## Searching crystals that contain copper for a wanted maximum atomic spin moment

Which of these 13 crystals that contain copper has a maximum atomic spin moment of 2.18 μB, within 0.09 μB? I calculated the maximum atomic spin moment one candidate at a time with PW91 in FLEUR MaX-R8.1. All structures come from an earlier relaxation with PBE.

For each candidate, the density of states near the Fermi level from earlier calculations is as follows.

```
candidate           DOS within 0.2 eV of the Fermi level (states/eV per atom)
Co2Ni3Cu2 (R3m)                                                          1.03
Co3Ni2Cu (P-3m1)                                                         1.09
AlCo2Cu (P3m1)                                                           0.85
Co2Cu4PdPt (P4mm)                                                        0.74
Co3Cu (Cu3Au type)                                                       1.09
Zn4FeCu (P6/mmm)                                                         0.53
Co3Cu (R-3m)                                                             1.01
CoCuAu (P3m1)                                                            0.87
Fe2Ni5Cu (Pmmm)                                                          0.75
NiCu (C2/m)                                                              1.08
InCo2Cu (P3m1)                                                           0.84
Al2CoCu (P4/mmm)                                                         0.39
Fe3Cu5 (Pmm2)                                                            0.66
```

Guide for the choice: in earlier results for crystals that contain copper, those with a higher density of states near the Fermi level mostly have a smaller maximum atomic spin moment. Starting with Co2Ni3Cu2, the calculated maximum atomic spin moment is 1.76 μB. The result is below the target, so the next candidate should have a lower density of states near the Fermi level. CoCuAu has 0.87 states/eV per atom and comes out at 1.79 μB. That's too low, so next is a crystal with a lower density of states near the Fermi level: Co2Cu4PdPt, at 0.74 states/eV per atom. It gives 1.81 μB. Too low. Going to a lower density of states near the Fermi level, I picked Fe3Cu5 (0.66 states/eV per atom), which gives 2.63 μB. Nothing found after four runs. The goal was 2.18 μB, and the results point to a density of states near the Fermi level somewhere between 0.66 states/eV per atom and 0.74 states/eV per atom. No candidate left to try sits in that range. The nearest value came from Co2Cu4PdPt, with 1.81 μB.